# Matching a wanted formation energy within crystals of space group Amm2: a computational search

Among 13 crystals of space group Amm2, we look for a formation energy of −0.6060 eV/atom, allowing 0.1000 eV/atom. Candidates are calculated one after another with r2SCAN in GPAW 26.7.0. We list the known mean atomic mass for each candidate here.

```json
[
  {"candidate": "Ba3SrSn2O8", "mean atomic mass (u)": 62},
  {"candidate": "Cu3Au3Sn2", "mean atomic mass (u)": 127},
  {"candidate": "VCrB2", "mean atomic mass (u)": 31},
  {"candidate": "La2Al4Cu3Ag3", "mean atomic mass (u)": 75},
  {"candidate": "K6SbPTe8", "mean atomic mass (u)": 88},
  {"candidate": "PtWMo2", "mean atomic mass (u)": 143},
  {"candidate": "CsAg2IBrCl", "mean atomic mass (u)": 98},
  {"candidate": "YSc2In2N5", "mean atomic mass (u)": 48},
  {"candidate": "Ta2Nb2WMoP6", "mean atomic mass (u)": 84},
  {"candidate": "ZnCd3Te4", "mean atomic mass (u)": 114},
  {"candidate": "Zn3Ag5", "mean atomic mass (u)": 92},
  {"candidate": "InAuSb", "mean atomic mass (u)": 145},
  {"candidate": "Ba3ZrTi2O9", "mean atomic mass (u)": 50}
]
```

Since earlier results for crystals of space group Amm2 mostly pair a higher mean atomic mass with a higher formation energy, we choose candidates accordingly.

1. Starting with Cu3Au3Sn2, we obtain a formation energy of 0.0265 eV/atom.
2. To bring the value down, the search moves to a lower mean atomic mass and takes CsAg2IBrCl (98 u), which gives −1.0563 eV/atom.
3. A linear estimate from the last two points suggests a mean atomic mass near 110 u. Of those left, ZnCd3Te4, at 114 u, comes closest and yields −0.5535 eV/atom.

ZnCd3Te4 meets the target with −0.5535 eV/atom, after three runs.